Among 12 crystals that contain sulfur, one with an elastic constant C13 within 0.60 GPa of 39.68 GPa is sought. Calculations are performed with Stillinger-Weber in LAMMPS 22 Jul 2025 for a single candidate at a time. The candidates and their mean nearest-neighbour distance, as known from earlier calculations, are given in the table below.

| candidate | mean nearest-neighbour distance (Å) |
|---|---|
| Zn5HgSe3S3 (P3m1) | 2.4085 |
| Cd7HgTe2S6 (P3m1) | 2.5551 |
| Cd8Te4Se3S (P3m1) | 2.6407 |
| Zn2Cd3SeS4 (R3m) | 2.4479 |
| ZnCd5SeS5 (P31m) | 2.4683 |
| Zn2Cd2TeSe2S (R3m) | 2.5066 |
| Cd3Te2S (P3m1) | 2.6594 |
| Cd6SeS5 (P-4m2) | 2.5371 |
| Hg5Se4S (R3m) | 2.6017 |
| Zn3Hg3Se5S (P3m1) | 2.4951 |
| Hg6TeSeS4 (P3m1) | 2.5627 |
| Cd6TeSe2S3 (P3m1) | 2.5699 |

For crystals that contain sulfur, earlier results indicate that the elastic constant C13 is mostly lower where the mean nearest-neighbour distance is larger. This trend is used to choose the next candidate.

Cd6SeS5 is calculated first. Its elastic constant C13 is 37.57 GPa.

This is too low, so a crystal with a smaller mean nearest-neighbour distance is taken next. The choice is Zn2Cd2TeSe2S, with a mean nearest-neighbour distance of 2.5066 Å, and it gives 39.76 GPa.

It is thus the crystal that was sought, and the search ends here.